A survey of crystals that contain calcium for a target mean nearest-neighbour distance

Which of 14 crystals that contain calcium attains a mean nearest-neighbour distance of 2.7993 Å, within a tolerance of 0.0500 Å? Candidates are calculated in turn, at the PBE level in GPAW.

For each candidate, the mean atomic mass is available beforehand, as shown below.

\begin{tabular}{lr}
\hline
candidate & mean atomic mass (u) \\
\hline
CaSi2 (R-3m) & 32.08 \\
Ca2Ag2SbAs (Pmm2) & 82.10 \\
CaZn6CdS8 (P-42m) & 50.08 \\
CaZnAsI (Pmm2) & 76.82 \\
Sr3Ca (Cu3Au type) & 75.73 \\
CaZrAl2O6 (R32) & 28.13 \\
CaFe4O8 (R-3m) & 30.11 \\
CaV2O6 (Fm-3m) & 26.44 \\
CaMgHN (I-4m2) & 19.85 \\
CaCd2Sb2 (P-3m1) & 101.68 \\
CaTe (P6\_3/mmc) & 83.84 \\
CaMnO3 (Pnma) & 28.60 \\
SrCa2F6 (Immm) & 31.31 \\
CaNbCrPbO6 (F-43m) & 48.82 \\
\hline
\end{tabular}

Among crystals that contain calcium, a higher mean atomic mass has generally gone together with a larger mean nearest-neighbour distance in earlier results. The search makes use of this.

1. We begin with CaNbCrPbO6, which gives 2.1369 Å.
2. To raise the result, a candidate with a higher mean atomic mass is needed, and CaZnAsI (76.82 u) is calculated next, giving 2.6832 Å.
3. The two most recent results, taken as lying on a straight line, indicate a mean atomic mass of approximately 82.77 u. Ca2Ag2SbAs, with 82.10 u, is closest to this and yields 2.8154 Å.

The result agrees with the target of 2.7993 Å to within the tolerance, so this crystal is the one required.